The biaxial strain in the (001) plane at which the density of Ga2InSbAs2 (Imm2) attains 5.65 g/cm³, within 0.01 g/cm³, was located by means of PBEsol calculations in VASP. Runs are available at -2, -1, 0, +1 and +2 % and at no other settings.

The first run was performed at -1 % and gave 5.59 g/cm³. The value obtained so far was too low. Since stretching a crystal usually lowers its density, the next run used -2 %, which gave 5.65 g/cm³. The result is within the tolerance, and no further runs were needed. In total the search took two runs.